This search goes through 11 crystals with the rock-salt structure to find one with a shear modulus of 159 GPa within 7 GPa. Candidates are calculated one by one using rVV10 in VASP. Earlier calculations give the mean nearest-neighbour distance for each of the candidates, as listed below.

```
candidate  mean nearest-neighbour distance (Å)
PbS                                       3.01
VC                                        2.09
LaN                                       2.67
PbTe                                      3.30
ZrC                                       2.37
TaC                                       2.26
GeSe                                      2.87
ThN                                       2.61
HfC                                       2.34
SnO                                       2.57
TiC                                       2.18
```

The choice is guided by what earlier results show for crystals with the rock-salt structure: where the mean nearest-neighbour distance is larger, the shear modulus is mostly lower.

First we calculate HfC and get 178 GPa. Since the result is too high, the next candidate should have a larger mean nearest-neighbour distance. We take ZrC (2.37 Å) and get 158 GPa. ZrC gives 158 GPa, close enough to 159 GPa, so we stop here after two runs.